### Strain along [110] under uniaxial stress and the density of MgS (rock salt)

PBEsol calculations in ABINIT locate the strain along [110] under uniaxial stress that gives MgS (rock salt) a density of 2.683 g/cm³, within 0.005 g/cm³. The available runs cover -3, -1.5, 0, +1.5 and +3 % and no settings in between.

Starting at -1.5 %, the result is 2.710 g/cm³.

The current result is too high, and stretching a crystal usually lowers its density. The search therefore tries 0 % next and obtains 2.686 g/cm³. This is close enough to 2.683 g/cm³ to meet the tolerance, so no further runs follow.